The search concerns 8 crystals of space group I-4m2, of which one with a volume per atom of 19.99 Å³ (within 0.40 Å³) is wanted. Each volume per atom is calculated separately with PBE in VASP.

Known values of the mean atomic mass are given for all candidates in the following table.

| candidate | mean atomic mass (u) |
|---|---|
| Sn2H3Br | 53 |
| AlB2As3 | 46 |
| Cd3SeS2 | 80 |
| Be3TeSe2 | 52 |
| ScAs2 | 65 |
| AlN | 20 |
| Zn2Be3Se5 | 55 |
| KPd2Se2I | 89 |

The choice is guided by earlier results for crystals of space group I-4m2, in which those with a higher mean atomic mass mostly have a larger volume per atom.

Sn2H3Br is calculated first and yields 17.16 Å³. This is too low, so a crystal with a higher mean atomic mass is taken next: ScAs2, with 65 u. It gives 24.97 Å³. A mean atomic mass of about 57 u is estimated for the target by a straight line through the last two points. Zn2Be3Se5, with 55 u, comes nearest and yields 19.79 Å³. This crystal is therefore the one sought, and the search is ended.